The search covers 14 crystals that contain gallium. The goal is a formation energy of −0.55 eV/atom, within 0.06 eV/atom. One by one, candidates get an LDA calculation in CP2K. For each candidate, the volume per atom comes from earlier calculations. They are listed here.

```
candidate,structure,volume per atom (Å³)
GaSi11,Cm,14.975
GaPO4,Pnma,10.316
Ga2In4Sb3As2P,C2,27.981
Al2GaAs2P,P3m1,21.490
Al2GaB3N6,Amm2,11.040
Al2Ga3InAs3N3,P31m,16.602
AlGaCuAgTe4,I-4,27.906
AlGa5Sb6,Pm,27.880
Al2Ga3N5,R3m,10.808
AlGaAsP,I2_12_12_1,21.030
AlGa2SbP2,I-4m2,22.272
AlGa3Bi3As,Pmm2,28.346
GaBiN2,P-4m2,15.364
GaAl3As4,P-43m,22.296
```

The choice follows a trend seen in earlier results for crystals that contain gallium. In these crystals, the formation energy mostly rises with the volume per atom. A larger volume per atom usually means a higher formation energy.

First up is AlGa5Sb6, with a formation energy of −0.16 eV/atom. The result is above the target. We turn to a crystal with a smaller volume per atom: AlGa2SbP2, at 22.272 Å³. Its result is −0.35 eV/atom. A linear estimate points to a volume per atom near 16.369 Å³. The nearest remaining candidate is Al2Ga3InAs3N3, with 16.602 Å³. Its result is −0.44 eV/atom. To bring the value down, we need a smaller volume per atom. GaBiN2 has 15.364 Å³ and gives 0.22 eV/atom. The rule of thumb fails for GaBiN2. Its result lies further off. Clearly the volume per atom is not the only factor, so the search goes on. To bring the value down, we need a smaller volume per atom. Al2Ga3N5 has 10.808 Å³ and gives −1.18 eV/atom. Fitting a straight line to the last two results gives a volume per atom of about 12.858 Å³. So Al2GaB3N6 is next, at 11.040 Å³. Its result is −0.55 eV/atom. That is close enough to −0.55 eV/atom. The search among the crystals ends here.